This record covers a search among 10 crystals of space group C2/m that contain nitrogen for a band gap of 0.60 eV within 0.04 eV. The band gap of each candidate was calculated individually, using LDA in GPAW 26.7.0. Before these calculations, all structures were relaxed with PBE. Known values of the mean atomic mass for the candidates are tabulated below.

```
candidate	mean atomic mass (u)
AlGa6N7	39
Zr2Hf2NbN5	70
Zr2Hf3N5	79
Sr2InSbN4	58
Ca2WN2	58
ZrTiN2	42
Sc5In2N7	39
Al4GaN5	25
ScGaN2	36
ScBiN2	70
```

For crystals of space group C2/m that contain nitrogen, earlier results indicated that the band gap was mostly smaller where the mean atomic mass was higher. The search made use of this.

The initial candidate, Sr2InSbN4, yielded a band gap of 0.39 eV.

Since the value fell short of the target, ZrTiN2 was chosen for its lower mean atomic mass of 42 u. The result was 0.00 eV.

The result for ZrTiN2 moved away from the target, contrary to the rule of thumb, so the mean atomic mass was not all that counted. The search continued. To bring the value up, a lower mean atomic mass was needed. ScGaN2, at 36 u, was calculated and returned 1.09 eV.

To bring the value down, a higher mean atomic mass was needed. AlGa6N7, at 39 u, was calculated and returned 0.59 eV.

This crystal satisfied the criterion, and the search was closed.